The surface energy of films that contain indium: selection of a crystal with the wanted value

The surface energy is calculated with PBEsol in Quantum ESPRESSO for one candidate at a time, until one of 10 films that contain indium gives 2.29 J/m² within 0.03 J/m².

The mean nearest-neighbour distance of each candidate is known from earlier calculations and is listed below.

| candidate | crystal structure | film | mean nearest-neighbour distance (Å) |
|---|---|---|---|
| In2TeC(11-20) | R3m | 3.9 Å | 2.2848 |
| In2O3(110) | C2/m | 12.7 Å | 2.0505 |
| LaIn3(111) | Cu3Au type | 10.8 Å | 3.2307 |
| AgInTe2(11-20) | R3m | 4.6 Å | 2.7124 |
| Ga2In3SbAs4(100) | Imm2 | 4.2 Å | 2.5109 |
| Ga3InAs2P2(010) | Cm | 8.0 Å | 2.3861 |
| ScAlInN3(11-20) | P3m1 | 7.8 Å | 2.0618 |
| InMo3Se3(0001) | P6_3/m | 11.2 Å | 2.6439 |
| ScInO3(11-20) | P3m1 | 11.8 Å | 2.0703 |
| ScInN2(010) | Pmmn | 4.6 Å | 2.2018 |

The choice is guided by a trend seen in earlier results for films that contain indium: as the mean nearest-neighbour distance rises, the surface energy mostly falls.

The search starts with ScInN2(010), for which 1.03 J/m² is obtained. The result is too low. ScAlInN3(11-20), whose mean nearest-neighbour distance is smaller at 2.0618 Å, follows and gives 2.28 J/m². This matches 2.29 J/m² within the tolerance, so the search is concluded with this crystal.